To find where the longitudinal speed of sound of BaSe (rock salt) comes to 3.72 km/s, within 0.02 km/s, we vary the share of Ba replaced by Pb and calculate each setting with PBEsol in Quantum ESPRESSO 7.5. Only the settings 0, 25, 75 and 100 % are available for calculation.

We start at 25 % and obtain 3.54 km/s. Too low. To find the direction, we add a run at 75 % and obtain 3.34 km/s. Since the step worsened the result, the next run lies on the opposite side, at 0 %. It gives 3.73 km/s. That meets the target of 3.72 km/s within the tolerance, so no further runs are needed.

The table that follows brings the runs together in the order in which we performed them.

```
share replaced (%)  longitudinal speed of sound (km/s)
25                                                3.54
75                                                3.34
0                                                 3.73
```